# Which of the crystals of space group Pnma reaches the target band gap

Using r2SCAN+D3(BJ) in the unnamed plane-wave code, we calculate the band gap of 13 crystals of space group Pnma one by one until one reaches 5.9 eV within 0.2 eV.

Earlier calculations give the mean nearest-neighbour distance of each candidate, as the table lists.

```
candidate  mean nearest-neighbour distance (Å)
SeC2S2N2                                1.4621
Ba2SiO4                                 1.9252
H9C14I                                  1.1757
TaTe2                                   2.7861
SeC                                     1.6671
H4CN2O                                  1.0741
BiSeBr                                  2.8385
MoSeS                                   2.4400
BiSBr                                   2.7470
LaF3                                    2.4341
TiSi                                    2.4618
ReTe2                                   2.6698
H4CSN2                                  1.1408
```

Among crystals of space group Pnma, a larger mean nearest-neighbour distance mostly goes with a smaller band gap, according to earlier results. The search uses this to pick the next candidate. The first candidate is TaTe2, and its band gap comes out as 0.0 eV. Since the value lies below the target, we choose a smaller mean nearest-neighbour distance and calculate H4CN2O (1.0741 Å), which gives 5.8 eV. That matches the target of 5.9 eV, and the search stops after two runs.